For NaCNO (R3m), the pressure giving a mean nearest-neighbour distance of 1.4746 Å within 0.0020 Å is located with WC calculations in Quantum ESPRESSO. The settings available for runs are limited to 0, 2, 4 and 8 GPa.

At 0 GPa, a value of 1.5151 Å is obtained. It is known that pressure usually brings the atoms closer together. With the current value too high, 2 GPa was therefore chosen next, and 1.5007 Å was obtained.

From a straight line through the last two results, the target is expected at about 5.6 GPa. The run at 4 GPa, the nearest possible, gives 1.4899 Å. The linear estimate based on the last two runs is 6.8 GPa. Taking the nearest available setting, 8 GPa, yields 1.4739 Å. This result lies within the tolerance of the target value, so no further runs were made.